For WSiGe (Cm), the question is at which strain along [010] under uniaxial stress the density reaches 11.03 g/cm³, within 0.01 g/cm³. Calculations with PBEsol in GPAW 26.7.0 answer it one run at a time. The calculations can only be carried out at a fixed set of settings, namely 0, +1, +2 and +3 %.

The search opens at +2 %, with a result of 10.96 g/cm³. It is known that stretching a crystal usually lowers its density. Because the result obtained so far is too low, the next run uses +1 %, and it yields 11.04 g/cm³. With 11.04 g/cm³ at +1 %, the 11.03 g/cm³ target is met after two runs.